This problem asks for the biaxial strain in the (001) plane that brings the mean nearest-neighbour distance of MnCoPt2B2 (Cm) to 2.143 Å, within 0.002 Å. Each run is a PBEsol calculation in VASP. Only the settings 0, +1.2, +2.4 and +3.6 % are available for the runs.

The search begins at 0 %, where the result is 2.106 Å. The current value is too low. It is known that stretching a crystal usually moves its atoms apart, so the search continues with +1.2 %, which yields 2.124 Å. A linear estimate from the last two results places the target at about +2.5 %. The closest setting available, +2.4 %, gives 2.144 Å. At +2.4 %, the value of 2.144 Å meets the target of 2.143 Å, and the search is complete after three runs.